At what biaxial strain in the (010) plane does the mean nearest-neighbour distance of AlNi (C2/m) come to 2.4465 Å, within 0.0030 Å? I answered this with PBEsol calculations in VASP. Because the available runs cover just -2, -1, 0, +1 and +2 %, the question can only be answered to the resolution of these settings.

A first run was made at 0 %, and the result is 2.4312 Å. It is known that stretching a crystal usually moves its atoms apart. As the result up to this point was too low, this pointed towards +2 %, which gave 2.4570 Å. A linear estimate from the last two runs puts the target at roughly +1.2 %, so the next run was at +1 %, the closest setting available. It gives 2.4453 Å. This is close enough to 2.4465 Å to meet the tolerance, and so the search ended.